Hf2Pb2N3F3 (Pmmm) with the pressure varied to match a required density

Using PET-OMat-S in UPET, we searched for the pressure at which the density of Hf2Pb2N3F3 (Pmmm) equalled 10.25 g/cm³ within 0.05 g/cm³. Calculations were limited to the settings 0, 4, 8, 12 and 16 GPa.

The first run, at 0 GPa, gave 9.57 g/cm³. The result so far was too low. Since pressure raises the density, the next run used 8 GPa, which gave 10.14 g/cm³. The last step went the right way but not far enough, so the next run was made further on, at 12 GPa. It gave 10.39 g/cm³. Between 8 GPa and 12 GPa there were no further settings to try. The target, 10.25 g/cm³, lay between their results, and both missed it by more than the tolerance. The closest result was 10.14 g/cm³, from 8 GPa. A linear interpolation reached the target at about 9.8 GPa.